Selecting among crystals of space group I-4m2 by band gap

We seek, among 11 crystals of space group I-4m2, a crystal whose band gap is 2.32 eV, to within 0.08 eV. Candidates are calculated one after another with HSE06@PBE in GPAW. A separate relaxation with PBE supplied the crystal structures. The mean atomic mass of every candidate is already known. The table lists it.

\begin{tabular}{lr}
\hline
candidate & mean atomic mass (u) \\
\hline
HfSi2GeO8 & 36.3 \\
HfSi2PbO8 & 47.5 \\
MgCd2Te3 & 105.3 \\
ZnCdTeSe & 96.1 \\
Al3Sb2As & 66.6 \\
AlGa2P3 & 43.2 \\
Al3As2P & 43.6 \\
HfSi2SnO8 & 40.1 \\
Cd5Se4S & 91.0 \\
SrCaHgSn & 111.7 \\
WSiO4 & 46.0 \\
\hline
\end{tabular}

Among crystals of space group I-4m2, a higher mean atomic mass has in earlier results mostly gone together with a smaller band gap. The search draws on this tendency.

We begin with Al3As2P, which gives 2.15 eV. The next candidate, HfSi2SnO8, has a lower mean atomic mass of 40.1 u, since the last result was too low. It gives 4.40 eV. This is too high, so a crystal with a higher mean atomic mass comes next. It is AlGa2P3, with a mean atomic mass of 43.2 u, and it gives 2.33 eV. The result falls within the tolerance around the target. This crystal is therefore the one looked for, found after three runs.